The task here is to find, among 11 crystals of space group P3m1 that contain sulfur, a crystal whose maximum zone-centre phonon frequency without LO shift is 582.01 cm⁻¹ within 10.00 cm⁻¹. Each candidate is calculated in turn with MACE-MPA-0 in MACE.

Earlier calculations provide the mean nearest-neighbour distance of every candidate. These values are collected in the following table.

```
candidate   mean nearest-neighbour distance (Å)
Mg6TeSe4S                                  2.59
Cd2Hg2TeS3                                 2.63
LaGdSO2                                    2.47
Zn8TeSe3S4                                 2.41
Mg3Cd3SeS5                                 2.52
Be2Cd2TeS3                                 2.30
MgZn2HgS4                                  2.41
Zn4Te2SeS                                  2.51
Mg2BeSeS2                                  2.33
Zn2Pb2SeS3                                 2.56
BeHg2SeS2                                  2.36
```

The search is guided by a trend seen in earlier results for crystals of space group P3m1 that contain sulfur, namely that those with a larger mean nearest-neighbour distance mostly have a lower maximum zone-centre phonon frequency without LO shift. Starting with Mg3Cd3SeS5, we obtain a maximum zone-centre phonon frequency without LO shift of 360.94 cm⁻¹. We are below the target, so a crystal with a smaller mean nearest-neighbour distance comes next. For Mg2BeSeS2, with 2.33 Å, the value is 553.39 cm⁻¹. If the value changed linearly with the mean nearest-neighbour distance, the target would lie at about 2.30 Å. Of the candidates still open, Be2Cd2TeS3 (2.30 Å) is the closest, and it gives 582.38 cm⁻¹. Since the result falls within the tolerance, the search ends with this crystal.